The task is to find, among 13 crystals of space group P4/mmm, one with a mean nearest-neighbour distance of 2.783 Å ± 0.030 Å. Candidates are calculated one by one with PET-OMat-S in UPET 0.3.1.

The mean atomic mass of each candidate is already known:

| candidate | mean atomic mass (u) |
|---|---|
| GaAlN2 | 31 |
| AlGeAsSe | 63 |
| MnAl2Ni | 42 |
| ZrNb2N3 | 53 |
| LiGe2BiO6 | 46 |
| TaNbRu2 | 119 |
| FeCoPd2 | 82 |
| Hg4As2S | 141 |
| Hf2CN | 96 |
| FeCo3 | 58 |
| NiPt | 127 |
| BaCaNb2O6 | 46 |
| V2FeRu | 65 |

Earlier results for crystals of space group P4/mmm show that a higher mean atomic mass mostly goes with a larger mean nearest-neighbour distance. This guides the choice among the candidates.

The first calculation, for BaCaNb2O6, gives 2.204 Å. This is below the target. A candidate with a higher mean atomic mass is needed, and NiPt (127 u) is chosen. It gives 2.638 Å. The result lies below the target. Next is Hg4As2S, with a higher mean atomic mass of 141 u. It gives 2.785 Å. This is the crystal sought. The search took three runs.